## Screening crystals that contain zinc for a target band gap

Search among 13 crystals that contain zinc for a band gap of 4.381 eV, tolerance 0.200 eV. Method: r2SCAN in VASP, one candidate per run. All geometries come from a prior relaxation with PBEsol.

For every candidate, the mean atomic mass is known in advance. It is given below.

| candidate | structure | mean atomic mass (u) |
|---|---|---|
| La2ZnNiSb4 | P-4m2 | 111.1 |
| MgZnSiGeO6 | R3 | 28.6 |
| MgZnF4 | Cmmm | 27.6 |
| YZn5 | P6/mmm | 69.3 |
| KZnSb | P4/nmm | 75.4 |
| CaLiZn2 | F-43m | 44.4 |
| TbZn2Ga | Heusler | 89.9 |
| MnZnSe2 | P-3m1 | 69.6 |
| TiZnO3 | R3c | 32.2 |
| ZnSe | wurtzite | 72.2 |
| ZnNiAuPt | F-43m | 129.0 |
| ZnAl2Se4 | spinel | 62.2 |
| La2ZnO4 | I4/mmm | 58.2 |

The choice follows a trend seen in earlier results. For crystals that contain zinc, those with a higher mean atomic mass mostly have a smaller band gap.

The first run is on ZnSe. It gives 2.007 eV.

Too low. Next is a crystal with a lower mean atomic mass: TiZnO3, at 32.2 u. It gives 3.260 eV.

Too low, so we look for a lower mean atomic mass. MgZnF4 has 27.6 u. It gives 5.679 eV.

Too high, so we look for a higher mean atomic mass. MgZnSiGeO6 has 28.6 u. It gives 4.337 eV.

The target was 4.381 eV. This crystal meets it, so the search stops.